# Matching a wanted bulk modulus within crystals of space group Cmm2

Which of 13 crystals of space group Cmm2 has a bulk modulus of 81 GPa, within 10 GPa? I worked through them one at a time with MACE-MPA-0 calculations in MACE. Earlier calculations give the volume per atom of each candidate, listed in the table below.

```json
[
  {"candidate": "HfSiSn2O8", "volume per atom (Å³)": 11.3},
  {"candidate": "ZrTi2Pb3O9", "volume per atom (Å³)": 14.8},
  {"candidate": "Ba2CaTi3O9", "volume per atom (Å³)": 13.1},
  {"candidate": "Li4Mg2SiSn", "volume per atom (Å³)": 17.6},
  {"candidate": "Ga2In2SbP3", "volume per atom (Å³)": 25.8},
  {"candidate": "Hf2NbIrO8", "volume per atom (Å³)": 12.3},
  {"candidate": "MnFe4Co3", "volume per atom (Å³)": 11.6},
  {"candidate": "ZrSi2GeO8", "volume per atom (Å³)": 9.6},
  {"candidate": "Hf2VIrO8", "volume per atom (Å³)": 11.8},
  {"candidate": "Hf2TaIrO8", "volume per atom (Å³)": 12.2},
  {"candidate": "NbW2MoC4", "volume per atom (Å³)": 10.6},
  {"candidate": "Ta2NbMoC4", "volume per atom (Å³)": 11.4},
  {"candidate": "FeCo2Ni2W3", "volume per atom (Å³)": 12.6}
]
```

Earlier results for crystals of space group Cmm2 suggest that the bulk modulus is mostly lower when the volume per atom is larger. That guided my choice.

I started with NbW2MoC4, which gives 404 GPa. This is too high, so a crystal with a larger volume per atom is next: Ga2In2SbP3, with 25.8 Å³. It gives 62 GPa. To bring the value up, Li4Mg2SiSn is chosen for its smaller volume per atom (17.6 Å³). Result: 40 GPa. That result for Li4Mg2SiSn goes against the trend, so the volume per atom alone doesn't decide it. I continued from this point. To bring the value up, ZrTi2Pb3O9 is chosen for its smaller volume per atom (14.8 Å³). Result: 68 GPa. A linear estimate from the last two results gives a volume per atom of roughly 13.5 Å³, so I went with Ba2CaTi3O9 (13.1 Å³), the closest left, and got 80 GPa. This crystal is the one I was searching for.